Screening crystals that contain palladium for a target Debye temperature

The question is which of 9 crystals that contain palladium reaches a Debye temperature of 361.93 K, within 6.00 K. We answer it by calculating one candidate after the other with PET-OMAD-S in UPET 0.3.1. Earlier calculations have already provided the mean nearest-neighbour distance for all candidates. They are collected in the following table.

```
candidate       structure  mean nearest-neighbour distance (Å)
Cu3Pd          Cu3Au type                                2.584
AuPdSn8              C222                                2.793
ZrPdSi       half-Heusler                                2.611
BaPd5              P6/mmm                                2.761
TaPd5                C2/m                                2.712
ScPd            CsCl type                                2.828
Ti2Pd3MoGe3          Amm2                                2.527
Cu3Au4PdSn4          C2/m                                2.674
PdSi                P2_13                                2.555
```

To choose the next candidate, we use a trend seen in earlier results for crystals that contain palladium: where the mean nearest-neighbour distance is larger, the Debye temperature is mostly lower.

The search opens with ScPd. Its Debye temperature is 290.46 K.

We fall short of the target, so the next candidate is TaPd5, with a smaller mean nearest-neighbour distance of 2.712 Å. Its result is 341.17 K.

By a straight-line estimate, we want a mean nearest-neighbour distance of about 2.665 Å. The remaining candidate closest to this is Cu3Au4PdSn4, at 2.674 Å, and it gives 193.32 K.

The result for Cu3Au4PdSn4 moved away from the target, against the rule of thumb, so the mean nearest-neighbour distance is not all that counts. We continue the search. We fall short of the target, so the next candidate is Ti2Pd3MoGe3, with a smaller mean nearest-neighbour distance of 2.527 Å. Its result is 358.27 K.

This crystal meets the requirement, which completes the search.